At which biaxial strain in the (001) plane the minimum direct gap of Pb5Te3Se2 (C2/m) reaches 0.331 eV, within 0.005 eV, is determined below by a series of PBEsol calculations in GPAW. The available runs are restricted to the settings -1, -0.5, 0, +0.5 and +1 %.

The first run, at -1 %, gives 0.272 eV. Because the initial run was made at the extreme setting and its value was too low, the search could continue in one direction only. At -0.5 % the value is 0.306 eV.

Drawing a straight line through the two most recent results gives about -0.13 % for the target. The run at 0 %, the nearest available setting, gives 0.334 eV. This lies within the tolerance, and the search is complete after three runs.